Which of 9 sheets that contain phosphorus has a band gap of 1.003 eV, within 0.100 eV? The band gap is calculated for one candidate at a time, with r2SCAN+D3(BJ) in VASP 6.6.1. Earlier calculations give the mean nearest-neighbour distance for every candidate. These values are listed here.

```
candidate          form  mean nearest-neighbour distance (Å)
SiP        single layer                               2.2573
AgBiPCl    single layer                               2.6235
GeP            2 layers                               2.3354
Zn2PBr     single layer                               2.3545
AgSbP2Se6      2 layers                               2.3153
AsPO4      single layer                               1.5752
MoPI           2 layers                               2.5571
B4PN3          5 layers                               1.5088
Pd3P2S8    single layer                               2.0980
```

The search relies on earlier results for sheets that contain phosphorus. In these, the band gap is mostly smaller where the mean nearest-neighbour distance is larger.

Zn2PBr is calculated first. It gives 0.683 eV. The value is too low, so the search moves to a smaller mean nearest-neighbour distance. SiP has 2.2573 Å, and its result is 2.158 eV. A straight line through the last two results puts the target at a mean nearest-neighbour distance of about 2.3334 Å. GeP comes nearest among those left, at 2.3354 Å. It gives 1.299 eV. Search ended without a match. From the results so far and the search rule, the wanted crystal should have a mean nearest-neighbour distance between 2.3354 Å and 2.3545 Å. No untried candidate has a mean nearest-neighbour distance in that range. Closest result: GeP, at 1.299 eV.